The goal is a maximum zone-centre phonon frequency without LO shift of 803.1 cm⁻¹ for SiC (zinc blende), within 0.7 cm⁻¹. We change the shear strain between [110] and [001] and calculate the maximum zone-centre phonon frequency without LO shift with r2SCAN, using the unnamed plane-wave code. Only the settings 0, +0.75, +1.5 and +2.25 % can be used for the runs.

The first run is at 0 %. It gives 798.4 cm⁻¹. The result of the first run, at an end setting, is too low. This leaves settings on one side only. So +1.5 % is the next choice. It gives 808.3 cm⁻¹.

A straight line through the last two runs reaches the target at about +0.71 %. The nearest available setting is +0.75 %. It gives 803.5 cm⁻¹. That meets the target of 803.1 cm⁻¹. No more runs are needed.